At what shear strain between [100] and [001] does the minimum direct gap of HfGeO4 (I4_1/a) reach 4.411 eV, within 0.005 eV? Calculations with optB88-vdW in CP2K 2026.2 are used to answer this. The geometries were taken from an earlier relaxation with r2SCAN. Calculations are available at the following settings only: 0, +2.25, +4.5 and +6.75 %.

The search begins at 0 %, which gives 4.467 eV. At the extreme setting used first, the value was too high. This leaves only the settings on one side to be tried. The run at +4.5 % gives 4.414 eV. That result lies within the tolerance, and the search is complete.